The aim is to find, among 11 crystals of space group P2, one with a band gap of 3.0 eV within 0.1 eV. Candidates are calculated one after the other with r2SCAN in GPAW.

The formation energy of each candidate, known from earlier calculations, is listed below.

```json
[
  {"candidate": "HfTiSi2O8", "formation energy (eV/atom)": -3.02},
  {"candidate": "YScTa2O8", "formation energy (eV/atom)": -3.50},
  {"candidate": "AlCuMo2Se8", "formation energy (eV/atom)": -0.34},
  {"candidate": "HfTiMoSi6", "formation energy (eV/atom)": -0.46},
  {"candidate": "NbSiGeO6", "formation energy (eV/atom)": -2.27},
  {"candidate": "Si10GeSn5", "formation energy (eV/atom)": 0.13},
  {"candidate": "GeSn3Pb4", "formation energy (eV/atom)": 0.13},
  {"candidate": "Cd6TeSe3S2", "formation energy (eV/atom)": -0.64},
  {"candidate": "ZrTaNbSi6", "formation energy (eV/atom)": -0.50},
  {"candidate": "Ge3SnO8", "formation energy (eV/atom)": -1.78},
  {"candidate": "HfTiNbMoO8", "formation energy (eV/atom)": -2.94}
]
```

For crystals of space group P2, earlier results indicate that the band gap is mostly smaller where the formation energy is higher. The choice of candidates follows this.

1. The search begins with YScTa2O8. Its band gap is 4.7 eV.
2. The result exceeds the target. The next candidate therefore has a higher formation energy: NbSiGeO6 (-2.27 eV/atom), which gives 0.0 eV.
3. A linear estimate from the last two results places the target near a formation energy of -3.06 eV/atom. The closest remaining candidate is HfTiSi2O8, at -3.02 eV/atom, with 3.0 eV.

With a result inside the tolerance, this is the crystal sought, found after three runs.